Our task is to find a crystal. It should have a density of 7.8 g/cm³, within 0.3 g/cm³. The candidates are 8 crystals of the CsCl type that contain cobalt, and we calculate them one by one with MACE-MPA-0 in MACE 0.3.16.

The mean atomic mass does not need to be calculated. The table below gives it for every candidate.

| candidate | mean atomic mass (u) |
|---|---|
| TaCo | 120 |
| CoNi | 59 |
| NbCo | 76 |
| CoPt | 127 |
| BeCo | 34 |
| CoSi | 44 |
| CoRu | 80 |
| CoPd | 83 |

We can use earlier results for crystals of the CsCl type that contain cobalt. In these, a higher mean atomic mass usually comes with a higher density. So the mean atomic mass helps us choose.

Let us begin with CoPt. Its density is 15.4 g/cm³.

This result is too high. So we pick a crystal with a lower mean atomic mass. We choose CoSi, whose mean atomic mass is 44 u. It gives 6.9 g/cm³.

By a straight line through the last two points, the target lies near 53 u in mean atomic mass. CoNi (59 u) is nearest and gives 8.8 g/cm³.

This search ends without finding the wanted crystal. The results so far narrow the mean atomic mass down to a range. The search rule narrows it in the same way. That range runs from 44 u to 59 u. No untried candidate has a mean atomic mass inside it. The closest we came was CoSi, at 6.9 g/cm³.